Using rVV10 in the unnamed code, we seek the pressure for which the density of BiSbTe3 (P2/m) comes to 6.879 g/cm³, allowing a tolerance of 0.020 g/cm³. Because the runs could be performed only at 0, 0.5, 1 and 1.5 GPa, the search for the wanted value is restricted to these settings.

The search opens with a run at 0 GPa, which gives 6.733 g/cm³.

The value so far was too low. Because pressure raises the density, the next run used 1 GPa, which gave 6.915 g/cm³.

Because the target lies between the results for 0 GPa and 1 GPa, we place the next run at 0.5 GPa, which gives 6.827 g/cm³.

Between 0.5 GPa and 1 GPa, two neighbouring settings, the result crosses 6.879 g/cm³, but neither value is close enough to count. The best available is 1 GPa, which gives 6.915 g/cm³. Interpolating linearly between the two suggests that the target would be met at about 0.80 GPa.